**Share of Sb replaced by P as a control on the mean nearest-neighbour distance of Al5Sb4As (Cm)**

Calculations with PBEsol in VASP 6.6.1 are used to determine the share of Sb replaced by P at which Al5Sb4As (Cm) has a mean nearest-neighbour distance of 2.4792 Å, to within 0.0100 Å. It should be kept in mind that the calculations were restricted to 0, 37.5, 62.5, 75 and 100 %.

The first run, at 100 %, gives 2.3748 Å. Starting from an end setting, the search obtained a value below the target, so only settings on the opposite side remain under consideration. Of these, 75 % is taken next and gives 2.4056 Å. A straight line through the last two runs reaches the target at about 15 %. The nearest available setting is 0 %, which gives 2.6033 Å. From a linear estimate based on the last two runs, the target should lie near 47 %. A run at the nearest available setting, 37.5 %, gives 2.4760 Å. The run at 37.5 % gives 2.4760 Å, which meets the target of 2.4792 Å. In total, four runs were needed.